Finding the strain along the line at right angles to a shortest lattice vector under uniaxial stress that gives BiSb5Te9 (single layer) a target band gap

For BiSb5Te9 (single layer) we ask which strain along the line at right angles to a shortest lattice vector under uniaxial stress gives a band gap of 0.706 eV within 0.006 eV. The answer comes from a series of revPBE calculations carried out in GPAW. Before these calculations, the structures had been relaxed with PBE, which is not the method used for the values here. Keep in mind that runs are possible only at -2, -1, 0, +1 and +2 %.

At +1 %, the starting point, the result is 0.668 eV.

The value is below the target, but one run does not show the direction. So we try 0 %, which gives 0.704 eV.

This matches the target of 0.706 eV within the tolerance, so the search stops after two runs.